Picking a crystal with a set shear modulus from crystals of four elements

The aim is to find, among 15 crystals of four elements, a crystal with a shear modulus of 41 GPa within 4 GPa. Candidates are calculated one after another with PET-MAD-S 1.6+D3(BJ) in UPET.

Below, the mean nearest-neighbour distance of each candidate is given as found in earlier calculations.

\begin{tabular}{lr}
\hline
candidate & mean nearest-neighbour distance (Å) \\
\hline
Cd2SiGeAs4 (I-4) & 2.4359 \\
Ba2TiPbO6 (Fm-3m) & 2.1761 \\
Zn3CdBr2Cl6 (P3m1) & 2.5344 \\
YSc4AlN6 (Pm) & 2.1698 \\
WMoSe2S2 (P-6m2) & 2.4646 \\
Al3Ga3WO12 (R3) & 1.8817 \\
Zr4Hf3SnS16 (C2/m) & 2.5498 \\
Zn2BeHg2Te5 (R3m) & 2.6277 \\
Rb4TiPtH12 (P-3m1) & 1.9970 \\
ZnAlBS4 (I-4) & 2.0337 \\
GeSnBi4Se8 (Cm) & 2.8183 \\
AlGa3P2N2 (Cm) & 2.0393 \\
ScSbTeSe2 (R3m) & 2.7626 \\
CsRbSnCl6 (F-43m) & 2.7058 \\
Zn3Si2GeN6 (P31m) & 1.7907 \\
\hline
\end{tabular}

For crystals of four elements, earlier results suggest that the mean nearest-neighbour distance and the shear modulus tend to move in opposite directions. Candidates with a larger mean nearest-neighbour distance are therefore expected to have a lower shear modulus.

The search begins with Zn3Si2GeN6. Its shear modulus is 101 GPa. To bring the value down, the search moves to a larger mean nearest-neighbour distance. With 2.1761 Å, Ba2TiPbO6 is chosen, and it gives 93 GPa. This is too high, so a crystal with a larger mean nearest-neighbour distance is tried next: Zn2BeHg2Te5, whose mean nearest-neighbour distance is 2.6277 Å. It gives 20 GPa. A linear estimate based on the last two results points to a mean nearest-neighbour distance of about 2.4978 Å, and WMoSe2S2, the nearest remaining candidate at 2.4646 Å, yields 44 GPa. With this result, the search has found its crystal after four runs.